Crystals that contain arsenic: locating a crystal with a prescribed effective electron mass

We searched 12 crystals that contain arsenic for a crystal whose effective electron mass equals 0.04 mₑ to within 0.01 mₑ, calculating one candidate at a time with r2SCAN in the unnamed code. The minimum direct gap of each candidate, known from earlier calculations, is listed below.

```
candidate	structure	minimum direct gap (eV)
Ga3CuAs2Se2	P-4m2	0.3
Al4CdAs4Te	R3m	1.3
Ge2As2O	Cmc2_1	1.3
AgHgAsO3	Cc	1.9
SrCaCd4As4	C2/m	0.7
RbSr2AsBr2	P-6m2	0.9
AlGa2In2As5	R3m	0.4
Bi4AsIO4	C2/m	0.7
AlGa2SbAs2	Pm	0.6
Al3In2As2P3	R3m	1.5
Rb4CdAsP	R3m	1.0
RbCa2AsSe	I-4m2	1.2
```

Among crystals that contain arsenic, earlier results showed that the effective electron mass was mostly larger where the minimum direct gap was larger, and candidates were chosen accordingly.

The first candidate was Bi4AsIO4, for which the effective electron mass came out as 0.17 mₑ. The result was too high, so a crystal with a smaller minimum direct gap was chosen next: AlGa2SbAs2, with a minimum direct gap of 0.6 eV. It gave 0.07 mₑ. The value was above the target. A crystal with a smaller minimum direct gap, AlGa2In2As5 at 0.4 eV, was calculated next and yielded 0.04 mₑ. With this result, the crystal that was looked for had been found.